This entry tracks a search for the share of Ti replaced by Hf that brings the formation energy of Ti3VO8 (C2/m) to -2.94 eV/atom, within 0.02 eV/atom, using PBEsol calculations in VASP. Bear in mind that we can only look at 0, 33.3, 66.7 and 100 %, since those are the settings for which runs can be done here.

The search begins at 66.7 %, which gives -3.16 eV/atom. The value is below the target. With only one point the direction is not yet known, so we tried 33.3 % next and got -3.05 eV/atom. The direction was right, but the step fell short. The next run, at 0 %, gives -2.95 eV/atom. The search is finished: the result lies within the tolerance, reached in three runs.

The table below lists every run described above, in the order in which they were made.

| share replaced (%) | formation energy (eV/atom) |
|---|---|
| 66.7 | -3.16 |
| 33.3 | -3.05 |
| 0 | -2.95 |